Our aim was to identify, among 12 films with (010) faces, a crystal with a density of states near the Fermi level of 0.376 states/eV per atom to within 0.030 states/eV per atom. Each candidate's density of states near the Fermi level was calculated in turn with PBE in VASP.

For each of the candidates, the mean nearest-neighbour distance is available from previous calculations, as shown below.

| candidate | crystal structure | film | mean nearest-neighbour distance (Å) |
|---|---|---|---|
| Zr2NiP(010) | P2_1/m | 5.5 Å | 2.464 |
| SiC(010) | Cm | 4.2 Å | 1.682 |
| ZrTiSi2(010) | Pmc2_1 | 15.5 Å | 2.533 |
| ZrHfSi2(010) | Pmc2_1 | 10.6 Å | 2.573 |
| TaWN2(010) | Pmc2_1 | 11.7 Å | 2.169 |
| CaLa5(010) | C2/m | 5.6 Å | 3.581 |
| AlCo(010) | C2/m | 7.7 Å | 2.440 |
| TiTaSi4(010) | Amm2 | 5.3 Å | 2.496 |
| CoNiSiGe(010) | Pmc2_1 | 5.9 Å | 2.267 |
| PtSi(010) | Pnma | 9.1 Å | 2.396 |
| AgMo4(010) | Fmmm | 8.8 Å | 2.632 |
| TiAlRe2(010) | – | 9 Å, Al at the surface | 2.622 |

Within films with (010) faces, earlier results show the mean nearest-neighbour distance and the density of states near the Fermi level rising together for the most part, with a larger mean nearest-neighbour distance mostly meaning a higher density of states near the Fermi level, and this informed the order of the search. The first candidate was CaLa5(010), whose density of states near the Fermi level came out as 2.169 states/eV per atom. This is too high, so we turned next to a crystal with a smaller mean nearest-neighbour distance, namely TaWN2(010), whose mean nearest-neighbour distance is 2.169 Å. It gave 0.377 states/eV per atom. That matches the target of 0.376 states/eV per atom, and the search was complete.